Calculations with VASP at the PBEsol level are applied to 10 crystals of space group P-43m that contain tellurium, one at a time, to find a crystal whose elastic constant C44 is 25.45 GPa within 0.90 GPa.

The table below lists the mean nearest-neighbour distance of each candidate, taken from earlier calculations.

```
candidate  mean nearest-neighbour distance (Å)
MgCd3Te4                                 2.796
Na2Zn3Te4                                2.768
Hg3PbTe4                                 2.875
MgZn3Te4                                 2.656
Cd3PbTe4                                 2.865
Na3CaYTe4                                2.995
Mg3CdTe4                                 2.791
ZnCd3Te4                                 2.708
Zn4Te3Se                                 2.535
Li2Zn3Te4                                2.662
```

Among crystals of space group P-43m that contain tellurium, earlier results indicate that a larger mean nearest-neighbour distance mostly goes together with a lower elastic constant C44, which served as a guide in selecting the next candidate.

The search starts with Hg3PbTe4, for which the calculation gives 4.28 GPa. As the result falls short of the target, the search turns to a crystal with a smaller mean nearest-neighbour distance, namely MgZn3Te4 (2.656 Å), and obtains 25.72 GPa. As this result meets the target within the tolerance, this crystal is the one being looked for, and the search was complete after two runs.